For Mg4SiSnO8 (F-43m), the share of Mg replaced by Zn was sought at which the electronic permittivity equals 4.05 to within 0.05, using the unnamed code with r2SCAN+D3(BJ)-ATM. Runs can be carried out at 0, 25, 50, 75 and 100 % and at no other settings.

The first setting tested was 50 %, giving 3.62. As the result lies below the target and the trend is not yet known, a second point was calculated at 25 %, with the result 3.39.

From a straight line through the last two points, the target is expected at approximately 97 %, so the nearest available setting, 100 %, was used next, giving 4.08. This is within the tolerance of the target, and the search was ended after three runs.